### Identifying a crystal with a given density among crystals of space group P4/mbm that contain germanium

Which of 11 crystals of space group P4/mbm that contain germanium has a density of 5.2 g/cm³ (tolerance 0.2 g/cm³)? Candidates are evaluated sequentially with PET-OMat-S in UPET. The following table lists the known mean atomic mass of each candidate.

```
candidate  mean atomic mass (u)
Y2TiGe2                   74.19
Li3Ge2                    33.22
Y2MgGe2                   69.48
Y2AgGe2                   86.19
Hf3Ge2                   136.15
Al3Ge2                    45.24
Gd2AgGe2                 113.53
Lu2AgGe2                 120.61
La2MgGe2                  89.48
Ge2Sn3                   100.28
Ga3Ge2                    70.89
```

Among crystals of space group P4/mbm that contain germanium, previous calculations indicate that those with a higher mean atomic mass mostly have a higher density, which is used to select the next candidate.

The search starts with Li3Ge2: 3.2 g/cm³. The last value lies below the target. Moving to a higher mean atomic mass, Y2MgGe2 (69.48 u) is calculated, and 5.1 g/cm³ is obtained. With this result, the crystal matching the target of 5.2 g/cm³ is found.